## Finding the biaxial strain in the (001) plane that gives NaPF6 (Fm-3m) a target minimum direct gap

We want the minimum direct gap of NaPF6 (Fm-3m) to come to 6.942 eV, give or take 0.010 eV, and we look for the biaxial strain in the (001) plane that does this. Each run is an LDA calculation in ABINIT. Keep in mind that the structures were not relaxed with the same method: the relaxation was done with r2SCAN. Our choice is restricted to 0, +1.5, +3 and +4.5 %, because these are the only settings at which a run can be done.

We begin with 0 %, which gives 7.233 eV. With the first run at one end of the range giving too high a value, the search can only continue toward the other end. The next step is +1.5 %, which yields 7.127 eV.

From the last two runs, a straight line suggests +4.1 %. We take the nearest available setting, +4.5 %, and obtain 6.942 eV. With this, we are within the tolerance of the target, and no further runs are needed.